For BP (zinc blende), the aim was to find the strain along [111] under uniaxial stress at which the mean nearest-neighbour distance came to 1.925 Å, to within 0.002 Å. This was done by calculations with PBEsol, using ABINIT. No settings other than -2.4, -1.2, 0, +1.2 and +2.4 % could be used for the runs.

A first run was made at -1.2 %. It gave 1.941 Å.

So far the result had been too high. It is known that stretching a crystal usually moves its atoms apart. The search therefore moved to -2.4 %, and this gave 1.925 Å. The result was therefore close enough to the target of 1.925 Å, and no further runs were made.